This section determines, by PBEsol calculations in GPAW, the pressure that brings the mean nearest-neighbour distance of Si7GeC6 (Cm) to 1.811 Å within 0.001 Å. Calculations are available only at the following settings: 0, 2, 4 and 8 GPa.

The search begins at 0 GPa, where the value obtained is 1.835 Å. Present result: too high. Relevant relation: pressure usually brings the atoms closer together. Next setting: 2 GPa. Result at 2 GPa: 1.829 Å. The linear estimate based on the last two runs is 8.0 GPa. At 8 GPa, the nearest setting available, the result is 1.811 Å. This meets the target: at 8 GPa the value is 1.811 Å.